Finding the biaxial strain in the (0001) plane that gives BaTiO3 (R3m) a chosen band gap

The aim is to find the biaxial strain in the (0001) plane at which BaTiO3 (R3m) has a band gap of 2.38 eV, within 0.02 eV. The runs use PBEsol in VASP. The possible settings are -3, -1.5, 0, +1.5 and +3 %. Values between them were not calculated.

The search starts at 0 %. This gives 2.28 eV. This lies below the target. To find the direction, a run at +3 % follows. It yields 2.47 eV. A straight line through the last two runs reaches the target at about +1.6 %. The nearest available setting is +1.5 %. It gives 2.38 eV. The result lies within the tolerance. No further runs were needed.